The aim was to find the strain along [0001] under uniaxial stress at which the transverse strain of Nb3Co7Mo3 (R3m) reached -0.4 %, within 0.1 %. Calculations with MACE-MPA-0 in MACE 0.3.16 were used to answer this. The set of settings at which runs could be made was restricted to -2, -1, +1 and +2 %.

At -2 %, the first run gave 0.7 %. Because a crystal that is stretched in one direction usually shrinks across it, a result that was too high indicated which side to search next. The workflow ran -1 % and obtained 0.3 %. From the last two runs, a linear estimate placed the target near +0.8 %. The nearest available setting, +1 %, gave -0.3 %. This was within the tolerance of the target, and the search ended after three runs.